### Search for an effective electron mass target among crystals that contain zinc

Target: effective electron mass = 0.29 mₑ ± 0.02 mₑ. Candidates: 10 crystals that contain zinc. Method: PBEsol in VASP 6.6.1, one candidate per run. Known minimum direct gap of the candidates (earlier calculations):

| candidate | structure | minimum direct gap (eV) |
|---|---|---|
| Zn3As2S2Cl8 | C2/m | 2.41 |
| Y6ZnSiN8 | Pm | 1.25 |
| Mg5Zn2O7 | Immm | 2.72 |
| ZnCd3SeS3 | Pm | 1.09 |
| Zn2HgSe2S | Imm2 | 0.37 |
| MgZn5Te3Se3 | P3m1 | 0.59 |
| NbZn2AsO7 | C2/m | 3.04 |
| LiZnF3 | Pnma | 3.95 |
| Ta2Zn2O7 | Fd-3m | 1.89 |
| HfZnSi2O7 | C2 | 4.11 |

The choice is guided by earlier results for crystals that contain zinc, in which a larger minimum direct gap was mostly accompanied by a larger effective electron mass.

Calculation begins with Zn3As2S2Cl8, which gives 1.62 mₑ.

Since the value lies above the target, Zn2HgSe2S is chosen for its smaller minimum direct gap of 0.37 eV. It yields 0.05 mₑ.

From a straight line through the two latest results, the minimum direct gap sought is about 0.68 eV, so MgZn5Te3Se3, whose minimum direct gap of 0.59 eV is nearest among those remaining, is calculated next. It gives 0.10 mₑ.

The value is below the target, which calls for a larger minimum direct gap. ZnCd3SeS3, at 1.09 eV, gives 0.11 mₑ.

The result falls short of the target. The next candidate has a larger minimum direct gap: Ta2Zn2O7 (1.89 eV), giving 0.28 mₑ.

With this result the crystal matches the target of 0.29 mₑ within the tolerance, and the search stops.